Which of the crystals that contain selenium reaches a wanted density

The question is which of 13 crystals that contain selenium reaches a density of 5.68 g/cm³, within 0.10 g/cm³. I compute the candidates one by one with PBEsol in VASP 6.6.1.

The mean atomic mass of each candidate is already known and is listed below.

| candidate | mean atomic mass (u) |
|---|---|
| Ti2P4Se (P-6m2) | 43 |
| MgPb4TeSe4 (R3m) | 130 |
| VAlSe3 (R32) | 63 |
| SnPb5Se2S4 (Cmmm) | 120 |
| Sc2Sb2Te4SeS (Imm2) | 95 |
| Ta3VSe10 (Cm) | 99 |
| Ba2CdSe2F2 (P-4m2) | 83 |
| CdSe2O5 (C2/c) | 44 |
| CaY4CdSe8 (F-43m) | 81 |
| CdPb3Te2SeS (P1) | 138 |
| Li2Ga2Se3S (Cm) | 53 |
| Ge5Te2Se3 (R-3m) | 86 |
| AlCuSe2 (R-3m) | 62 |

I chose candidates with this in mind: among crystals that contain selenium, earlier results show that the density is mostly higher where the mean atomic mass is higher. I start with Ta3VSe10, whose density comes out at 5.84 g/cm³. The result is too high. I move to a lower mean atomic mass and try Sc2Sb2Te4SeS (95 u), which gives 5.89 g/cm³. Contrary to the rule of thumb, Sc2Sb2Te4SeS took the value further from the target. The mean atomic mass clearly does not decide everything, and I go on. To bring the value down, I pick Ge5Te2Se3, with a lower mean atomic mass (86 u), and get 6.13 g/cm³. The result for Ge5Te2Se3 moved away from the target, against the rule of thumb, so the mean atomic mass is not all that counts. I continue the search. To bring the value down, I pick CaY4CdSe8, with a lower mean atomic mass (81 u), and get 4.67 g/cm³. Since the value is below the target, I choose Ba2CdSe2F2, whose mean atomic mass is higher at 83 u. Its result is 5.71 g/cm³. With this result, the search is complete. This is the crystal I was after.